### Crystals of space group P2_1/c: selection by volume per atom

This section searches 12 crystals of space group P2_1/c for a crystal with a volume per atom of 20.558 Å³, allowing a deviation of 0.500 Å³. Calculations with MACE-MPA-0 in MACE are carried out for one candidate after another.

The table lists each candidate together with its mean atomic mass, which is already known.

```
candidate,mean atomic mass (u)
CaBHO3,16.65
YNbO4,40.97
CaLa2ZrO6,50.51
IrWO4,73.34
MgSiO3,20.08
CoSb2,100.82
La2NiSnO6,55.12
CoCuTe4,105.48
YTaO4,55.64
HfSe2,112.14
Sr2Bi2O5,74.80
Ca2Bi2O5,64.23
```

Earlier results for crystals of space group P2_1/c show that those with a higher mean atomic mass mostly have a larger volume per atom. This guides the choice of candidates.

1. For the first candidate, Ca2Bi2O5, the calculated volume per atom is 17.069 Å³.
2. The result lies below the target, so the search turns to CoSb2, whose mean atomic mass of 100.82 u is higher. Its calculated value is 20.519 Å³.

This crystal meets the target of 20.558 Å³ within the tolerance, and the search ends after two runs.